## Which of the crystals of space group Cm has the wanted band gap

Target band gap: 1.639 eV, within 0.070 eV. Candidates: 12 crystals of space group Cm. Calculated one by one, r2SCAN+rVV10, VASP. Relaxation was done separately, with LDA. Table of candidates with their known mean atomic mass:

```
candidate     mean atomic mass (u)
InAgSn                      113.80
Si2GeSn                      61.88
YSc3InN5                     40.86
InAuSn                      143.50
Ga3AlAs4                     66.98
Cs4Mg2SbAsI2                103.07
Ge2Sb2Se5                    87.07
Ga2Cd3SnO8                   51.67
Nb4AsP3                      67.43
AlGa3P4                      45.01
Y3AlGaIn3N8                  51.25
Ga3AlN4                      36.52
```

We pick using a trend seen before in crystals of space group Cm. Those with a higher mean atomic mass mostly have a smaller band gap. The trend is not assumed beyond crystals of space group Cm.

Run 1 is InAgSn. Its band gap comes out at 0.000 eV. Under target, so lower mean atomic mass next. Candidate Si2GeSn, mean atomic mass 61.88 u. Result: 0.000 eV. Too low a result points to a lower mean atomic mass, and Ga3AlN4, at 36.52 u, is calculated next, yielding 3.023 eV. Linear estimate: mean atomic mass near 48.13 u. Nearest remaining candidate is Y3AlGaIn3N8, at 51.25 u. Got 1.631 eV. This is the crystal we were looking for. The search ends.